Question: which biaxial strain in the (0001) plane gives Sc2P3H3O9 (P6_3/m) a minimum direct gap of 4.713 eV, within 0.006 eV? It is answered by runs with PBE in VASP. Runs can be done only at -1.5, -0.75, 0, +0.75 and +1.5 %.

The first run, at +0.75 %, gives 4.667 eV.

That is too low, and one run alone does not show which way to go, so a second run is made at −0.75 %. It gives 4.723 eV.

With the target between the results at −0.75 % and +0.75 %, a setting in between, 0 %, gives 4.695 eV.

The target of 4.713 eV lies between the results for −0.75 % and 0 %, which are neighbouring settings, but neither result is within the tolerance. The closest is −0.75 %, with 4.723 eV. A straight line between the two results reaches the target at about −0.48 %.